Finding the biaxial strain in the (0001) plane at which SnS2 (CdI2 type) reaches a target mean nearest-neighbour distance

Finding the biaxial strain in the (0001) plane at which the mean nearest-neighbour distance of SnS2 (CdI2 type) is 2.6121 Å, within 0.0020 Å, took several PBE+D3(BJ) calculations in VASP, which I describe below. I should add that I can only run the calculations at 0, +1, +2 and +3 % and at nothing in between.

The first setting was 0 %, with a result of 2.5823 Å. The value so far was too low, and since stretching a crystal usually moves its atoms apart, the next setting had to lie on the side that corrects this. I chose +2 %, which gave 2.6028 Å. A straight line through the last two runs reaches the target at about +2.9 %, and the nearest setting available is +3 %, which gave 2.6131 Å. Since this lies within the tolerance, the search was complete after three runs.